### Thickness of a film with (11-20) faces as a route to a target ionisation energy in Zn2AsBr (R3m)

At what thickness of a film with (11-20) faces does the ionisation energy of Zn2AsBr (R3m) reach 5.2 eV within 0.1 eV? Runs with LDA in GPAW 26.7.0 settle this. Calculations are available only at 4, 6.1, 8.1 and 10.1 Å, so the answer must be chosen from these settings.

The search begins at 4 Å with a value of 5.9 eV.

The opening run, at the outermost setting, returned a value that is too high. The remaining candidates all lie on one side of it, so 8.1 Å follows, with a result of 5.5 eV.

Moving on in the same direction to 10.1 Å gives 5.2 eV, since the previous step had not gone far enough.

With this result inside the tolerance, the search stops.